The question here is which share of Cu replaced by In sets the bulk modulus of YCu (CsCl type) to 61 GPa, within 1 GPa, and we answer it with SevenNet-l3i5 calculations in SevenNet. The available settings are 0, 25, 50, 75 and 100 %, and no others.

At 0 %, the first run yields 69 GPa. A first result above the target at the outermost setting leaves only one direction open. The search therefore turns to 50 % and finds 65 GPa. From a linear estimate through the last two runs, the target lies at about 100 %. The closest setting we can use is 100 %, which gives 58 GPa. A straight line through the last two runs reaches the target at about 79 %. The nearest available setting is 75 %, and it gives 61 GPa. The value falls within the tolerance, and the search concludes here.

The runs described so far appear in the following table in the order of their completion.

```
share replaced (%)  bulk modulus (GPa)
0                                   69
50                                  65
100                                 58
75                                  61
```